Setting the distance to the site's neighbours of Fe3CoB4 (Pm) by adjustment of the share of B replaced by P

For Fe3CoB4 (Pm), the aim is a distance to the site's neighbours of 1.988 Å, within 0.002 Å, and the quantity to be varied is the share of B replaced by P. The calculations were carried out at the PBE level in VASP. Calculations are, however, available only at 0, 6.25, 12.5 and 25 %, so the answer must be drawn from these settings alone.

We begin at 25 %, which gives 2.034 Å. At the extreme setting tried first, the value came out too high. This leaves only the settings on one side of it, and of these 12.5 % is the next to be tried, yielding 1.987 Å. The result lies within the tolerance, so no further runs are needed.